From a set of 12 crystals of space group R-3m, a crystal with an elastic constant C13 of 47 GPa, within 5 GPa, is to be found by successive PET-OMat-S calculations with UPET. The mean nearest-neighbour distance of each candidate, as known from earlier calculations, is listed in the following table.

```
candidate   mean nearest-neighbour distance (Å)
Ru6GeSn                                  2.5402
Al4NiRu                                  2.4792
Ta2Nb2WSi5                               2.5558
BaSnS2                                   3.0558
Hg2TeS                                   2.8928
Nb5C2N3                                  2.2126
VAgTe2                                   2.8499
La2Ag17                                  2.8750
HfTiGe2                                  2.6343
Ta4Fe2IrOs                               2.7098
Ti3Co4Ag                                 2.4709
AlCuO2                                   1.8912
```

The choice of candidates is guided by earlier results for crystals of space group R-3m, in which those with a larger mean nearest-neighbour distance mostly show a lower elastic constant C13. The first candidate, Ru6GeSn, yields an elastic constant C13 of 127 GPa. As the result is too high, BaSnS2 is calculated next, its mean nearest-neighbour distance of 3.0558 Å being larger. It yields 35 GPa. Taking a straight line through the preceding two results, a mean nearest-neighbour distance near 2.9885 Å is predicted. Among the remaining crystals, Hg2TeS (2.8928 Å) is nearest and yields 45 GPa. This result is within the tolerance, so this crystal was identified as the one sought.